**Searching among crystals of two elements for a given density**

Which of 14 crystals of two elements reaches a density of 2.4 g/cm³, within 0.3 g/cm³? To answer this, the density is calculated with r2SCAN in the unnamed plane-wave code, one candidate after another. The mean atomic mass of each candidate is already known and is listed in the table below.

```
candidate    structure  mean atomic mass (u)
H3F2                P1                     8
V3Ge             Pm-3n                    56
TlI          CsCl type                   166
PbO           P6_3/mmc                   112
InSe         rock salt                    97
GdO               P4mm                    87
PbTe          wurtzite                   167
CaO        zinc blende                    28
EuO          rock salt                    84
CaO               P4mm                    28
SiC2              P3m1                    17
Si3Sn            P-4m2                    51
NaF           P6_3/mmc                    21
CdS              I-4m2                    72
```

Previous results for crystals of two elements suggest a common trend: where the mean atomic mass is higher, the density is mostly higher as well, and the search draws on this.

The first candidate is InSe, and its density is calculated to be 6.4 g/cm³.

The result is too high, so a candidate with a lower mean atomic mass is needed, and NaF, at 21 u, gives 2.4 g/cm³.

It follows that this is the crystal being looked for, found after two runs.